The task is to bring the mean nearest-neighbour distance of Au (fcc) to 2.921 Å, within 0.002 Å, by changing the biaxial strain in the (001) plane. Each run is a PBE calculation in SIESTA. The choice is limited to 0, +1.5, +3 and +4.5 %. A run at a setting in between is not possible.

We start at +1.5 %. The result is 2.937 Å.

This is too high. One run does not show which way to go, so we try +3 %. It gives 2.920 Å. It is within the tolerance. So two runs were enough to reach the target.